The question was at which strain along [0001] under uniaxial stress the mean nearest-neighbour distance of Ti4GaBiC2 (P-6m2) reaches 2.355 Å, within 0.001 Å. We answered it with RPBE calculations in GPAW. The possible settings were -0.75, 0, +0.75 and +1.5 %, and runs were restricted to these.

Starting at 0 %, we obtained 2.359 Å.

Because stretching a crystal usually moves its atoms apart and the last result was too high, the next setting followed directly: -0.75 %. Its run gave 2.355 Å. It lay within the tolerance, and the search stopped there.